# Search for a target mean nearest-neighbour distance among crystals that contain ruthenium

Which of 14 crystals that contain ruthenium has a mean nearest-neighbour distance of 2.6924 Å, within 0.0200 Å? Candidates are calculated one at a time with PBEsol in VASP.

The mean atomic mass of each candidate is already known and is listed below.

| candidate | mean atomic mass (u) |
|---|---|
| MnCo2Ni4Ru (P-4m2) | 64 |
| NiPd3Ru2Si3 (Pm) | 74 |
| Ta2Co3PtRu2 (C2/m) | 117 |
| PtIr3Ru2Si3 (Amm2) | 118 |
| PdPt2RuSi2Ge2 (Pm) | 100 |
| TaRu2W (Heusler) | 142 |
| MnRu2Sn (Heusler) | 94 |
| TiNbAl2Ru4 (Pmm2) | 75 |
| PdRu (C2/m) | 104 |
| CoRu (P-6m2) | 80 |
| TaRuSn2O6 (Pmm2) | 62 |
| TiPtRuSi2 (I-4m2) | 80 |
| CoPdRuSi6 (I4mm) | 48 |
| Sr2HfRuO6 (P4/mmm) | 55 |

Earlier results for crystals that contain ruthenium show that those with a higher mean atomic mass mostly have a larger mean nearest-neighbour distance. This was used to guide the choice. Starting with PdPt2RuSi2Ge2, the calculated mean nearest-neighbour distance is 2.4270 Å. The result is too low, so a crystal with a higher mean atomic mass is chosen next: TaRu2W, with 142 u. It gives 2.6973 Å. With this result the search is complete: this crystal is the one required.